Which of 12 crystals that contain selenium has an isotopically pure lattice thermal conductivity at 300 K of 3.26 W/(m K), within 0.40 W/(m K)? To answer this, candidates are calculated one after another using PBEsol in VASP.

The candidates, with their previously known mean atomic masses, are these:

```json
[
  {"candidate": "Cd3Te2Se", "structure": "I-4m2", "mean atomic mass (u)": 111.9},
  {"candidate": "CdHgTeSe", "structure": "Pmm2", "mean atomic mass (u)": 129.9},
  {"candidate": "MgZnSeS", "structure": "P3m1", "mean atomic mass (u)": 50.2},
  {"candidate": "ZnCdSeS", "structure": "R3m", "mean atomic mass (u)": 72.2},
  {"candidate": "Zn5HgSe2S4", "structure": "P3m1", "mean atomic mass (u)": 67.8},
  {"candidate": "Mg8Se5S3", "structure": "I4/mmm", "mean atomic mass (u)": 42.8},
  {"candidate": "BaSe3", "structure": "P-42_1m", "mean atomic mass (u)": 93.6},
  {"candidate": "Na8Se3S", "structure": "Pm-3m", "mean atomic mass (u)": 37.7},
  {"candidate": "Li8Se3S", "structure": "Pm-3m", "mean atomic mass (u)": 27.0},
  {"candidate": "Mg3BeSe4", "structure": "P-43m", "mean atomic mass (u)": 49.7},
  {"candidate": "MgZn2Se2S", "structure": "Imm2", "mean atomic mass (u)": 57.5},
  {"candidate": "NaInSe2", "structure": "R-3m", "mean atomic mass (u)": 73.9}
]
```

Earlier results for crystals that contain selenium show that those with a higher mean atomic mass mostly have a lower isotopically pure lattice thermal conductivity at 300 K, and this guides the choice of candidates.

First to be calculated is NaInSe2, with an isotopically pure lattice thermal conductivity at 300 K of 1.85 W/(m K).

Since the result is below the target, Zn5HgSe2S4 is chosen next for its lower mean atomic mass of 67.8 u. Its result is 3.37 W/(m K).

This crystal is therefore the one being looked for.